Picking a crystal from films that contain yttrium by its electron affinity

Among 15 films that contain yttrium, we look for one with an electron affinity of 2.265 eV, to within 0.080 eV. Calculations use PBE in VASP, one candidate per run. The candidates and their band gap, as found in earlier calculations, are these:

| candidate | crystal structure | film | band gap (eV) |
|---|---|---|---|
| Y2O3(11-20) | P-3m1 | 7.3 Å | 2.72 |
| YInB2N4(010) | Cm | 4.3 Å | 0.63 |
| YSc2GaIn2N6(110) | – | 10 Å, Ga at the surface | 0.45 |
| YAl3N4(100) | C2/m | 14.8 Å | 1.17 |
| Y2Si2O7(110) | C2/m | 10.8 Å | 4.22 |
| LiYNCl(11-20) | R3m | 3.5 Å | 1.87 |
| YSc2In2N5(110) | I4mm | 7.0 Å | 0.37 |
| YPbPS(110) | P4/mmm | 5.8 Å | 0.33 |
| YSc5N6(100) | C2/m | 9.7 Å | 0.43 |
| Y2Sc4Al3N9(10-10) | – | 8 Å, Y at the surface | 0.43 |
| Y2Sc3N5(010) | Immm | 4.7 Å | 0.57 |
| YIn2N3(010) | Immm | 9.7 Å | 0.35 |
| YClO(100) | P4/nmm | 7.8 Å | 4.42 |
| La2LuYO6(010) | Cm | 5.7 Å | 2.59 |
| YScO3(100) | Pnma | 8.6 Å | 3.27 |

We choose candidates with one rule in mind: in earlier results for films that contain yttrium, those with a larger band gap mostly had a smaller electron affinity.

Candidate one: YPbPS(110). Result: 2.878 eV. The value is above the target. A larger band gap is therefore sought, and YAl3N4(100) (1.17 eV) is calculated next, giving 2.504 eV. The linear estimate from the last two results points to a band gap near 1.71 eV. The nearest remaining crystal is LiYNCl(11-20) (1.87 eV), which gives 1.783 eV. The search ends here without a match. Going by the results so far and the rule that guided the search, the crystal we want should have a band gap between 1.17 eV and 1.87 eV, but none of the untried candidates falls in that range. The closest result came from YAl3N4(100), at 2.504 eV.